Tuning the mean nearest-neighbour distance of YSc2In2N5 (R3m) by biaxial strain in the (0001) plane

This section searches for the biaxial strain in the (0001) plane that brings the mean nearest-neighbour distance of YSc2In2N5 (R3m) to 2.331 Å, within 0.004 Å. All runs use PET-MAD-S 1.6 in UPET. For this question, the available settings are -3, -1.5, 0, +1.5 and +3 %, and we cannot compute any values in between.

At 0 %, our first run yields 2.298 Å.

The current value is too low, and stretching a crystal usually moves its atoms apart. The next setting is therefore +3 %. It returns 2.333 Å. This meets the target of 2.331 Å within the tolerance, and the search finishes after two runs.